Which of 9 crystals of space group P6_3/mmc has a lattice thermal conductivity at 300 K of 71.04 W/(m K), within 1.00 W/(m K)? The lattice thermal conductivity at 300 K is calculated for one candidate at a time with PET-MAD-S 1.6 in UPET. For all candidates the mean atomic mass is known in advance.

```
candidate  mean atomic mass (u)
NaNbSe2                    68.5
CuScO2                     35.1
NaNbS2                     45.0
ScAgO2                     46.2
CaSe                       59.5
ScAuO2                     68.5
ScN                        29.5
MgMoN2                     37.1
NaNbO2                     37.0
```

Earlier results for crystals of space group P6_3/mmc show that a higher mean atomic mass mostly goes with a lower lattice thermal conductivity at 300 K. This guides the choice among the candidates. The first candidate is NaNbS2. Its lattice thermal conductivity at 300 K comes out at 14.10 W/(m K). This is below the target. A candidate with a lower mean atomic mass is needed, and ScN (29.5 u) is chosen. It gives 70.39 W/(m K). This is the crystal sought. The search took two runs.